Which crystal should we pick? The candidates are 11 crystals that contain magnesium. The goal is a band gap of 2.2 eV, within 0.2 eV. We compute the band gap of each candidate separately, with r2SCAN in the unnamed code. We already know the volume per atom of every candidate from earlier calculations. Here they are.

| candidate | structure | volume per atom (Å³) |
|---|---|---|
| MgTe | wurtzite | 33.8 |
| Mg3H4O5 | P-3m1 | 8.3 |
| BaMg2FeH8 | P-3m1 | 10.3 |
| MgZnTe2 | R3m | 31.1 |
| MgW | Cmmm | 16.9 |
| MgSi | P4/mmm | 17.4 |
| MgH2 | rutile | 10.0 |
| Mg2Sn | antifluorite | 25.8 |
| MgIn2N2 | R-3m | 14.6 |
| MgZnO2 | R3m | 11.8 |
| MgO | CsCl type | 9.0 |

For crystals that contain magnesium, past results show a trend. When the volume per atom is larger, the band gap is mostly smaller. We let this guide the search.

Our first calculation is for MgO. It gives 3.5 eV.

Too high, so the next pick has a larger volume per atom. That is MgW, at 16.9 Å³, and it comes out at 0.0 eV.

A linear estimate gives a volume per atom of about 11.9 Å³. We choose MgZnO2, whose volume per atom of 11.8 Å³ is the closest remaining. The calculation gives 2.2 eV.

This crystal is the one we were looking for.